**Finding the pressure that gives GaS (R-3m) a target lattice parameter c**

The task is to find the pressure that puts the lattice parameter c of GaS (R-3m) at 22.012 Å, with a tolerance of 0.060 Å. We calculate with r2SCAN+D3(BJ), using VASP 6.6.1. The available settings are 0, 1, 2 and 4 GPa. There are no runs at any other setting.

First run, at 0 GPa: 23.182 Å. Current value: too high. The physics says that pressure usually shortens the lattice parameters, so the next setting is 1 GPa, and it yields 22.751 Å. Draw a straight line through the last two points: it hits the target near 2.7 GPa. We take 2 GPa, the closest setting, and get 22.493 Å. A linear estimate from the last two runs gives about 3.9 GPa. The closest available setting is 4 GPa, and it gives 22.046 Å. Inside the tolerance. The search finishes after four runs.

Written out in one place, the runs above in the order they were made:

| pressure (GPa) | c (Å) |
|---|---|
| 0 | 23.182 |
| 1 | 22.751 |
| 2 | 22.493 |
| 4 | 22.046 |